The aim of this part of the work was to locate the biaxial strain in the (10-10) plane for which the strain normal to the plane of Cd (hcp) equals 1.816 % within a tolerance of 0.200 %. The calculations were carried out with PET-OMAD-S in UPET 0.3.1. Since runs are possible only at -1.5, -0.75, +0.75 and +1.5 %, the answer is restricted to these values.

At −0.75 %, the initial run gives 0.903 %. It is known that a crystal that is stretched in a plane usually gets thinner across it. As the current result was too low, this pointed to −1.5 % as the next setting, and the run there gave 1.886 %. This is close enough to the target of 1.816 % to fall within the tolerance, which ended the search.